# Picking out one of the crystals that contain calcium by its refractive index at 193 nm

Among 10 crystals that contain calcium, I'm looking for one whose refractive index at 193 nm comes to 1.871, within 0.010. Method: PBEsol in VASP 6.6.1, one candidate per run. From earlier calculations, the band gap of each candidate is already known:

\begin{tabular}{lr}
\hline
candidate & band gap (eV) \\
\hline
SrCaZr2O6 (P4/mmm) & 3.3 \\
CaW2O6 (P-31m) & 0.0 \\
Ca3SiO (Pm-3m) & 0.0 \\
CaTiO3 (cubic perovskite) & 1.9 \\
CaHF (half-Heusler) & 4.5 \\
CaAgAuSiS4 (C2) & 0.5 \\
Ca2Cu2AsP (P-6m2) & 0.0 \\
CaH2 (fluorite) & 0.0 \\
Ca2GeO4 (I4/mmm) & 3.2 \\
CaAg2SiS4 (I222) & 0.4 \\
\hline
\end{tabular}

Earlier results for crystals that contain calcium show that those with a larger band gap mostly have a higher refractive index at 193 nm as well. That guides which candidate to try.

1. The first run is for CaAgAuSiS4: 2.055.
2. The result is above the target, so the next candidate should have a smaller band gap. CaW2O6 has 0.0 eV and comes out at 1.864.

So this crystal is the one, and no further candidates need checking.